Using r2SCAN in GPAW, the ionisation energy is calculated for candidates from a set of 9 films with (110) faces that contain phosphorus, one after another, until one reaches 5.95 eV within 0.03 eV. Earlier calculations give the band gap of each candidate, as listed in the following table.

```
candidate       crystal structure                    film  band gap (eV)
AlP(110)              zinc blende                  15.5 Å          1.591
MgGeP2(110)                 I-42d                   6.1 Å          0.781
Ti2Rh2AsP(110)                  –   8 Å, P at the surface          0.192
CdGeP2(110)                 I-42d                   4.0 Å          1.426
Al7As5P2(110)                   –  14 Å, P at the surface          1.189
BP(110)               zinc blende                  19.2 Å          0.598
AlPO4(110)                 C222_1                  10.2 Å          5.960
Al2SbP(110)                     –   9 Å, P at the surface          1.062
Al3As2P(110)                    –  12 Å, P at the surface          1.379
```

Earlier results for films with (110) faces that contain phosphorus show that those with a larger band gap mostly have a higher ionisation energy. This guides the choice of candidates.

1. The first candidate is MgGeP2(110), whose ionisation energy comes out as 5.46 eV.
2. This is too low, so the next candidate should have a larger band gap: CdGeP2(110), with 1.426 eV. It gives 5.82 eV.
3. A straight line through the last two results places the target at a band gap of about 1.659 eV. Of the remaining candidates, AlP(110) comes nearest, with 1.591 eV, and it gives 5.96 eV.

Since this result is within the tolerance of the target value, the search among the candidates is complete.